Candidates are 10 crystals that contain iridium. Want degree of spin polarisation near the Fermi level at 80 %, within 3 %. PBE in the unnamed code, one at a time. Each candidate already has a calculated volume per atom. The values are below.

```
candidate	structure	volume per atom (Å³)
FeNi4Ir2Ge	P4/mmm	12.4
K2IrMoO6	P4/mmm	12.3
Rb2IrF6	P-3m1	17.7
Ta4Fe2IrOs	R-3m	15.6
TaCo3Ir3Mo	Pm	13.5
Ag2Ir3Ru5	Cmmm	14.7
NiCuIr	Fmm2	13.0
Mn2Pt3Ir3B2	P4mm	14.3
Mn2HgIr4Ge	R-3m	15.0
FeNi3PtIr3	P-4m2	13.0
```

Earlier results on crystals that contain iridium: volume per atom and degree of spin polarisation near the Fermi level mostly rise together. A larger volume per atom usually means a higher degree of spin polarisation near the Fermi level. This guides which candidate to try. Run 1 is FeNi3PtIr3. Its degree of spin polarisation near the Fermi level comes out at 6 %. This is below the target, so a crystal with a larger volume per atom is next: Ta4Fe2IrOs, with 15.6 Å³. It gives 28 %. Under target, so larger volume per atom next. Candidate Rb2IrF6, volume per atom 17.7 Å³. Result: 100 %. End of search. Going by the results and the rule used, the volume per atom we want is between 15.6 Å³ and 17.7 Å³. No candidate left to try is in that window. Nearest so far: Rb2IrF6 (100 %).